The biaxial strain in the (001) plane that gives Ge3SnO8 (C2/m) a chosen minimum direct gap

The minimum direct gap of Ge3SnO8 (C2/m) should come to 1.660 eV, within 0.020 eV. The biaxial strain in the (001) plane that achieves this is sought with r2SCAN in VASP 6.6.1. These calculations used structures already relaxed with PBE. The available settings are -1, -0.5, 0, +0.5 and +1 %, and nothing in between can be run.

The first run, at 0 %, gives 1.488 eV.

Below target. A second run at +0.5 % is needed to see the direction, and it gives 1.408 eV.

The last two results, joined by a straight line, point to about −1.07 %. At −1 %, the closest setting, the value is 1.670 eV.

This lies within the tolerance. Done in three runs.